### Search among crystals that contain zinc for a crystal with a set volume per atom

It is to be found which of 9 crystals that contain zinc reaches a volume per atom of 23.384 Å³ to within 0.500 Å³. For this, PBEsol+D3(BJ) calculations in GPAW 26.7.0 are run on one candidate at a time. Each candidate is listed below with its mean atomic mass, which was known beforehand.

| candidate | structure | mean atomic mass (u) |
|---|---|---|
| ZnGeN2 | R3m | 41.5 |
| ZnTe | P6_422 | 96.5 |
| MgZnF4 | Cmmm | 27.6 |
| ZnSiN2 | R3m | 30.4 |
| Zn2Cd4Te5Se | Pmm2 | 108.1 |
| Zn2TeSe | P-4m2 | 84.3 |
| ZnSnN2 | R3m | 53.0 |
| ZnPbS2 | R-3m | 84.2 |
| Zn2SeS | P3m1 | 60.4 |

For crystals that contain zinc, it is known from earlier results that a higher mean atomic mass mostly goes with a larger volume per atom. Candidates are chosen with this in mind.

A first calculation was made for ZnSnN2, giving 13.178 Å³. To bring the result up, a candidate with a higher mean atomic mass is needed. The next calculation is for Zn2TeSe, with a mean atomic mass of 84.3 u, and gives 24.194 Å³. Drawing a straight line through the last two results gives a mean atomic mass of about 82.0 u for the target. Among those left, ZnPbS2 (84.2 u) is nearest, and it yielded 19.584 Å³. At this stage the search is considered complete, with no crystal found. The results so far, read together with the search rule, point to a mean atomic mass between 84.2 u and 84.3 u. No untried candidate is located in that range. Of all the results, the one for Zn2TeSe came closest, at 24.194 Å³. The total effort amounted to three runs.